Search for the pressure that gives ZnPbS2 (P-6m2) the wanted density

Using VASP with rev-vdW-DF2, a series of runs for ZnPbS2 (P-6m2) was made to locate the pressure that gives a density of 5.10 g/cm³ to within 0.02 g/cm³. Runs are restricted to 0, 0.5, 1 and 1.5 GPa.

The first run, at 0 GPa, gives 4.93 g/cm³. Because pressure raises the density, a result that is too low points to 1 GPa as the next setting. That run gives 5.21 g/cm³. The linear estimate based on the last two runs is about 0.61 GPa. Running at the nearest available setting, 0.5 GPa, yields 5.09 g/cm³. This lies within the tolerance, so the search ends here.